The pressure at which the mean nearest-neighbour distance of YScGaN3 (Imm2) reaches 2.192 Å, within 0.002 Å, is sought here by calculations with LAK in VASP 6.6.1. The settings considered here are restricted to 0, 2.5, 5, 7.5 and 10 GPa.

The first run, at 0 GPa, yields 2.217 Å. It is known that pressure usually brings the atoms closer together. With the current value too high, the calculation was therefore repeated at 2.5 GPa, which yielded 2.208 Å. From a straight line through the two most recent results, the target is expected at about 6.9 GPa. The run is made at 7.5 GPa, the nearest available setting, and gives 2.192 Å. The result is therefore sufficiently close to the target of 2.192 Å, and no further runs were needed.